At which strain along [100] under uniaxial stress does the volume per atom of Mn2CuAgAs2 (P2_1/m) come to 15.98 Å³, within 0.01 Å³? Calculations with PBE in VASP answer this. Calculations can be run only at the following settings: -1.5, -0.75, 0, +0.75 and +1.5 %.

At +0.75 %, the first calculation gives 16.13 Å³. With the result too high, the choice of the next setting follows from the fact that stretching a crystal usually gives it more volume. Running -0.75 % gives 16.03 Å³.

A straight line through the last two runs reaches the target at about -1.50 %. The nearest available setting is -1.5 %, which gives 15.98 Å³. That is within the accepted range of the target, so the search finishes here.